Tuning the density of Ba2TaBiO6 (P4/mmm) by pressure

At which pressure does the density of Ba2TaBiO6 (P4/mmm) come to 7.818 g/cm³, within 0.020 g/cm³? I settle this with PBE calculations in SIESTA. My calculations are restricted to the settings 0, 2.5, 5 and 7.5 GPa, so I cannot evaluate any value in between.

My first calculation is at 0 GPa, with a result of 7.655 g/cm³. The last run left the value too low. Given that pressure raises the density, the next setting should be 5 GPa. With it I get 7.984 g/cm³.

From a straight line through the last two results, I expect the target near 2.5 GPa. At 2.5 GPa, the nearest setting I can use, the result is 7.829 g/cm³. This is close enough to 7.818 g/cm³, so no further run is needed.